We searched 11 crystals that contain zirconium for a bulk modulus of 34 GPa within 1 GPa, running PBE+D3(BJ) in GPAW 26.7.0 on one candidate at a time.

From earlier calculations, the candidates had the following values of volume per atom:

```
candidate,structure,volume per atom (Å³)
Zr2SeS3,P3m1,22.296
ZrSnS4,P-3m1,22.013
ZrHf3Se2S6,Pm,22.338
ZrHfSe4,P-3m1,24.262
ZrHfS4,P-3m1,21.663
ZrSnSe4,P-3m1,24.874
ZrHf2Se5S,P3m1,23.837
ZrIN,Pmmn,23.779
ZrSiTe,P4/nmm,20.578
ZrSnCl8,P2,27.243
ZrHf2Se6,P-31m,24.250
```

In earlier results for crystals that contain zirconium, the bulk modulus was mostly lower when the volume per atom was larger. The candidates were chosen with this in mind. The first candidate was ZrSiTe, with a bulk modulus of 90 GPa. This was too high, so the next candidate had a larger volume per atom: ZrSnCl8, at 27.243 Å³. It gave 12 GPa. Following a straight line through the last two points to a volume per atom of about 25.363 Å³, we chose ZrSnSe4 (24.874 Å³). The result was 36 GPa. The search ended without a match. Going by the results so far and the rule that guided the search, the wanted crystal should have had a volume per atom between 24.874 Å³ and 27.243 Å³, but none of the untried candidates fell in that range. The closest result was that of ZrSnSe4, at 36 GPa.